**Al5Co2 (P6_3/mmc): finding the biaxial strain in the (0001) plane that gives the wanted strain normal to the plane**

For Al5Co2 (P6_3/mmc), which biaxial strain in the (0001) plane gives a strain normal to the plane of 3.99 %? A result within 0.30 % counts. We find out with EAM in LAMMPS. The calculations can be done at -3, -1.5, +1.5 and +3 %. No other settings are available.

First run: at +3 %, we get -2.82 %. With the value too low, we look to what we know: a crystal that is stretched in a plane usually gets thinner across it. This points to -1.5 %, which gives 1.74 %. Draw a straight line through the last two results. It hits the target near -3.7 %. We run at -3 %, the closest setting we have, and get 4.03 %. That is within the tolerance, so the search stops here.